Candidates: 11 crystals of space group Amm2. Wanted: a minimum direct gap of 2.995 eV, tolerance 0.080 eV. The minimum direct gap is computed candidate by candidate with PBE in CP2K 2026.2. Known volumes per atom from earlier calculations, listed by candidate:

```
candidate    volume per atom (Å³)
Rb6SbPTe8                  44.805
Ca3Ti2SnO9                 15.479
RbTaO3                     13.697
Ba2TiPbO6                  15.562
Li2NbSbO6                  14.893
KLaSn2O6                   14.144
CaTi2PbSeO5                16.039
KTi2BiO6                   12.830
KYHf2Se6                   28.717
Sr2ZrPbO6                  15.496
CaZrSeO2                   18.756
```

Earlier results for crystals of space group Amm2 show a trend. Those with a larger volume per atom mostly have a smaller minimum direct gap. This guides the choice of the next candidate.

Starting candidate: Rb6SbPTe8, with 0.280 eV.

Too low. So the next pick has a smaller volume per atom. CaZrSeO2, with 18.756 Å³, gives 2.484 eV.

The value is too low, so the search moves to a smaller volume per atom. KLaSn2O6 has 14.144 Å³, and its result is 1.176 eV.

The rule of thumb fails for KLaSn2O6. Other factors besides the volume per atom matter. The search continues. Since the result is too low, we moved to a smaller volume per atom and calculated KTi2BiO6 (12.830 Å³), obtaining 2.940 eV.

The target was 2.995 eV. This crystal meets it. No further candidates are needed.